### Which biaxial strain in the (0001) plane gives GeO2 (P3_221) the band gap we want?

At which biaxial strain in the (0001) plane does the band gap of GeO2 (P3_221) reach 3.491 eV, within 0.005 eV? We answer this with revPBE calculations in GPAW. Before these calculations, all structures were relaxed with PBEsol. You can only run the calculation at the following settings: 0, +1, +2 and +3 %.

At +1 %, the first calculation gives 3.555 eV.

Too high so far. Since one run says nothing about the direction, we add a run at +2 %. It gives 3.523 eV.

From a straight line through the last two points, the target should lie near +3.0 %. The closest setting we can use is +3 %, and there the result is 3.489 eV.

That is close enough to the target of 3.491 eV, and we stop after three runs.

The table below lists all the runs described above, in the order in which they were made.

```
strain (%)  band gap (eV)
1                   3.555
2                   3.523
3                   3.489
```